At which pressure does the median optical transition energy of SrSnO3 (I4/mcm) come to 8.642 eV, within 0.020 eV? Calculations with PBEsol, run in GPAW, are used to find out. Calculations are available only at 0, 1.5, 3 and 6 GPa.

At 0 GPa, the first calculation gives 8.492 eV. With the first result too low at an end of the range, only one side of the settings was left to try. Setting 3 GPa came next and yielded 8.747 eV. A straight line through the last two runs reaches the target at about 1.8 GPa. The nearest available setting is 1.5 GPa, which gives 8.629 eV. The result is within the tolerance, and no further runs are needed.